This protocol describes a search through 16 crystals of space group P4/mmm that contain oxygen for a volume per atom of 12.627 Å³, within 0.100 Å³. The candidates are calculated one by one with Quantum ESPRESSO at the PBEsol level. The table below lists the mean atomic mass of each candidate, which is already known.

```
candidate  mean atomic mass (u)
BaSrTa2O6                 68.28
SrHfAl2O6                 41.61
La2ZrCoO6                 52.40
Sr2TiVO6                  37.00
LiGaO2                    27.17
BaSrTi2O6                 41.67
Ca2VFeO6                  28.29
K2NbVO6                   31.80
ScNbCd2O6                 45.87
La2AlNiO6                 45.95
SrTiAl2O6                 28.54
Ba2ZnHgO4                 75.58
MgCdO2                    42.18
Sr2NbAlO6                 39.11
Sr2Ir2O5                  71.07
RbLaGe2O6                 46.56
```

To guide the choice, we rely on a trend seen in earlier results for crystals of space group P4/mmm that contain oxygen: where the mean atomic mass is higher, the volume per atom is mostly larger as well. We start with RbLaGe2O6 and obtain a volume per atom of 11.345 Å³. Since we are below the target, we move to a higher mean atomic mass. La2ZrCoO6, at 52.40 u, gives 12.543 Å³. The search is complete: this is the crystal we were after, found after two runs.